For NaLi2Bi3S6 (C2/m), the biaxial strain in the (010) plane is varied until the minimum direct gap comes to 1.792 eV, within 0.010 eV. The calculations use r2SCAN in the unnamed code. The available settings are -1.5, 0, +1.5 and +3 %, and runs at any other setting are not possible.

The first run, at +1.5 %, gives 1.863 eV.
This is above the target. One run does not show which way to go, so a second run is made at -1.5 %. It gives 1.754 eV.
A straight line through the last two runs reaches the target at about -0.5 %. The nearest available setting is 0 %, which gives 1.821 eV.
-1.5 % and 0 % are adjacent and their results straddle 1.792 eV. Neither is close enough. 0 % gives the smaller deviation, with 1.821 eV. On a straight line, 1.792 eV would be reached at about -0.6 %.

The following table gives all runs in the order in which they were carried out.

```
strain (%)  minimum direct gap (eV)
1.5                           1.863
-1.5                          1.754
0                             1.821
```